Here are 12 crystals of space group R3m. We want one whose elastic constant C13 comes to 89.8 GPa, within 4.0 GPa. Candidates are calculated one after another with SevenNet-l3i5 in SevenNet.

The mean nearest-neighbour distance of every candidate is known from previous calculations. Here they are.

| candidate | mean nearest-neighbour distance (Å) |
|---|---|
| CdGeAsP | 2.436 |
| Al4GaAs5 | 2.484 |
| MgPbTeSe | 2.949 |
| In7As3P4 | 2.601 |
| Ti2Ta5SiC6 | 2.233 |
| Mg3ScGaO6 | 1.991 |
| AlGaSbAs | 2.529 |
| AlInCu3O6 | 1.956 |
| InAgTeS | 2.811 |
| CoPtSeO | 2.101 |
| Mg3AlGaO6 | 1.957 |
| CaZnO2 | 2.058 |

In earlier results for crystals of space group R3m, those with a larger mean nearest-neighbour distance mostly had a lower elastic constant C13. This rule shapes which candidate comes next. We start with CaZnO2. The calculation gives 60.9 GPa. The result is too low. The next pick is Mg3AlGaO6, with a smaller mean nearest-neighbour distance of 1.957 Å. It returns 89.1 GPa. This crystal matches 89.8 GPa closely enough. The search is over.